## Solving for the pressure at which PI3 (R-3) reaches a target minimum direct gap

We seek the pressure at which PI3 (R-3) has a minimum direct gap of 1.93 eV, within 0.03 eV. The calculations use LDA in GPAW. All structures had been relaxed with r2SCAN+D3(BJ) before this step. Only the following settings can be computed: 0, 2, 4 and 8 GPa.

The search begins at 4 GPa. This gives 1.74 eV. This is too low. One run does not show which way to go. A second run at 8 GPa gives 1.42 eV. The linear estimate from the last two runs is about 1.6 GPa. We run the nearest setting, 2 GPa. The result is 1.92 eV. This is within the tolerance. The search ends.